Screening of single layers for a target ionisation energy

We sought, among 12 single layers, a crystal with an ionisation energy of 5.998 eV, within 0.070 eV. The ionisation energy was calculated for one candidate at a time with PBE+D3 in CP2K. The structures employed here were taken from earlier relaxations performed with PBE+D3(BJ).

The following table lists, for each candidate, the band gap established in earlier calculations.

```
candidate  band gap (eV)
Ga2SeS               2.2
CdBiClO2             3.2
SiS2                 3.3
Bi4Te5Se             0.9
SiGe5P6              1.7
SnS2                 1.6
InCuP2Se6            0.5
GeP                  1.7
Hg2GeO4              2.5
Bi2Te3               1.1
InTe                 1.6
InClO                2.6
```

Earlier results for single layers show that those with a larger band gap mostly have a higher ionisation energy, and this trend was used to guide the choice of candidates. The first calculation, for Bi2Te3, yields an ionisation energy of 5.248 eV. As the result falls short of the target, we turned to GeP, whose band gap is larger (1.7 eV). The calculated value is 5.867 eV. The result is under the target, so we moved to Ga2SeS, a crystal with a larger band gap (2.2 eV). Its value is 6.018 eV. This crystal is therefore the one sought, and the search ends here.